## Which isotropic strain brings Cu3N (Pm-3m) to the wanted band gap?

We look for the isotropic strain at which the band gap of Cu3N (Pm-3m) reaches 0.34 eV, within 0.01 eV, and answer this with PBE calculations in the unnamed plane-wave code. We restrict the search to 0, +0.76, +1.54, +2.85 and +4.94 %, since the setup allows runs at these settings only.

We start at +2.85 % and get 0.49 eV. This is too high, and one run does not show which way to go, so we make a second run at +4.94 %. It gives 0.60 eV. A linear estimate from the last two runs puts the target near 0.00 %. We run the nearest available setting, 0 %, and get 0.22 eV.

By a linear estimate, the target lies at about +1.56 %. The run at +1.54 %, the nearest available setting, gives 0.37 eV. The next run, at +0.76 %, lies between 0 % and +1.54 %, whose results enclose the target. It gives 0.30 eV. The target of 0.34 eV lies between the results for +0.76 % and +1.54 %, two neighbouring settings, but neither result falls within the tolerance. The closest is +1.54 %, with 0.37 eV. A straight line between the two results reaches the target at about +1.21 %.

We list the runs from this report in the table below, keeping the order in which they were made.

```
strain (%),band gap (eV)
2.85,0.49
4.94,0.60
0,0.22
1.54,0.37
0.76,0.30
```